The target is an effective hole mass of 0.313 mₑ, within 0.030 mₑ, among 10 crystals of three elements. The effective hole mass is obtained for one candidate at a time from AM05 calculations in ABINIT. The minimum direct gap of each candidate is known from earlier calculations and is listed below.

| candidate | minimum direct gap (eV) |
|---|---|
| Li2P2C (I4/mmm) | 1.0 |
| Li2CN2 (I4/mmm) | 3.8 |
| ScAgSe2 (P-3m1) | 1.0 |
| GaAlN2 (P3m1) | 2.8 |
| Al3AsP2 (Imm2) | 1.5 |
| TaIrGe (half-Heusler) | 1.6 |
| HfSiC2 (P3m1) | 1.3 |
| TaIrSi (half-Heusler) | 1.4 |
| BaNaF3 (cubic perovskite) | 6.1 |
| TaIrSn (half-Heusler) | 1.6 |

In earlier results for crystals of three elements, the minimum direct gap and the effective hole mass mostly rise together: a larger minimum direct gap goes with a larger effective hole mass. This is used to select candidates.

1. For HfSiC2, the first candidate, the calculated effective hole mass is 0.911 mₑ.
2. As the value exceeds the target, the next candidate is chosen with a smaller minimum direct gap. This is Li2P2C (1.0 eV), which yields 0.312 mₑ.

This identifies the crystal sought, after two runs.